This part of the data set asks which of 10 crystals of space group Cm has a mean nearest-neighbour distance of 2.693 Å, within 0.040 Å. The mean nearest-neighbour distance is calculated for one candidate at a time with PET-OMat-S in UPET 0.3.1.

The following table shows the mean atomic mass of all candidates, known in advance.

```
candidate	mean atomic mass (u)
TiWSnTe6	124
GePbSb2TeSe4	107
Ni3Sn2Sb2	94
Al4GaBN6	23
Ge6Te5Se	96
Ga3SbTe5Se	105
Hf2NbW2N5	89
AlInB4P3N3	27
Al5GaInAs7	60
ZnCdSn2PbSe5	102
```

For crystals of space group Cm, the mean atomic mass and the mean nearest-neighbour distance have mostly risen together in earlier results. Those with a higher mean atomic mass tend to have a larger mean nearest-neighbour distance, and this guides the choice.

First, Al5GaInAs7 is calculated. Its mean nearest-neighbour distance is 2.492 Å. To bring the result up, the search picks a crystal with a higher mean atomic mass: Hf2NbW2N5 (89 u). It gives 2.176 Å. With Hf2NbW2N5, the result went the wrong way. This shows that the mean atomic mass is not the only factor, and the search continues from here. To bring the result up, the search picks a crystal with a higher mean atomic mass: TiWSnTe6 (124 u). It gives 2.778 Å. A linear estimate from the last two results places the target near a mean atomic mass of 119 u. The closest remaining candidate is GePbSb2TeSe4, at 107 u. It gives 2.704 Å. This crystal meets the target of 2.693 Å, which ends the search.